### Protocol: selecting one of the films with (001) faces that contain boron by its work function

The question is which of 8 films with (001) faces that contain boron has a work function of 4.831 eV, within 0.040 eV. I calculate the work function for one candidate at a time with PBEsol in VASP 6.6.1. Before starting, I collect the known mean nearest-neighbour distance of each candidate from earlier calculations in a table.

```
candidate      crystal structure                     film  mean nearest-neighbour distance (Å)
Ga2Fe5B3(001)                  –   7 Å, Ga at the surface                                 2.03
TaB(001)                    Cmcm                    6.3 Å                                 2.05
CoNiMoB4(001)                  –  12 Å, Ni at the surface                                 1.92
CrB(001)                       –   9 Å, Cr at the surface                                 1.93
Cr2MoB3(001)                   –   9 Å, Mo at the surface                                 1.96
Al2Fe5B3(001)                  –   7 Å, Al at the surface                                 2.02
FeB4(001)                   Pnnm                    4.5 Å                                 1.72
MoB(001)                    Cmcm                    7.7 Å                                 2.03
```

For films with (001) faces that contain boron, earlier results show the mean nearest-neighbour distance and the work function mostly moving in opposite directions: a larger mean nearest-neighbour distance, a smaller work function. I choose the candidates with this in mind.

1. My first calculation is for FeB4(001). It gives 5.448 eV.
2. Too high. The next candidate has a larger mean nearest-neighbour distance: CoNiMoB4(001) (1.92 Å). The result is 5.098 eV.
3. Since the result exceeds the target, I choose Cr2MoB3(001), with a larger mean nearest-neighbour distance of 1.96 Å. It yields 4.311 eV.
4. A straight line through the last two results puts the target at a mean nearest-neighbour distance of about 1.93 Å. Among the remaining candidates, CrB(001) comes nearest (1.93 Å). It gives 4.816 eV.

With this crystal the target is met, and I end the search after four runs.